The goal here is to find, among 9 crystals that contain gallium, a crystal with a formation energy of -1.2151 eV/atom, within 0.0400 eV/atom. Each candidate is calculated separately with PET-MAD-S 1.6+D3(BJ) in UPET. The table below collects the mean nearest-neighbour distance of the candidates, taken from earlier calculations.

```
candidate           mean nearest-neighbour distance (Å)
Al2GaIn2Sb5 (Imm2)                               2.6784
AlGa3In4N8 (Pm)                                  1.9869
Ga10SbAsP8 (Pm)                                  2.3603
ScAl2Ga3N6 (P3m1)                                1.9266
Sc2GaIn3N6 (Cm)                                  2.2034
GaIn5N6 (P-4m2)                                  2.1082
AlGaIn2P4 (Pmm2)                                 2.4120
YGaN2 (P3m1)                                     2.0154
Y4AlGa3N8 (Pm)                                   2.0056
```

We can narrow the search with a trend seen in earlier results for crystals that contain gallium: those with a larger mean nearest-neighbour distance mostly also have a higher formation energy. A first calculation for YGaN2 gives -1.0705 eV/atom. That is too high. Moving to a smaller mean nearest-neighbour distance, we take AlGa3In4N8, whose mean nearest-neighbour distance is 1.9869 Å. Its result is -0.4948 eV/atom. Against the rule of thumb, AlGa3In4N8 took us further from the target. The mean nearest-neighbour distance is clearly not the only factor, so the search continues. Since the result is above the target, we look for a smaller mean nearest-neighbour distance. ScAl2Ga3N6, at 1.9266 Å, gives -1.2080 eV/atom. This result meets the tolerance, so this crystal is the one we wanted.